Target: a volume per atom of 14.510 Å³ for TaNb2Ru9 (P4/mmm), tolerance 0.005 Å³. Variable: strain along [110] under uniaxial stress. Calculations: PET-MAD-S 1.6 in UPET. Runs are available only at the following settings: -2.4, -1.6, -0.8 and 0 %.

The first run, at 0 %, gives 14.553 Å³. The current value is too high. Since stretching a crystal usually gives it more volume, the next run uses −0.8 %. It gives 14.511 Å³. The result meets the target of 14.510 Å³ within tolerance. The search ends after two runs.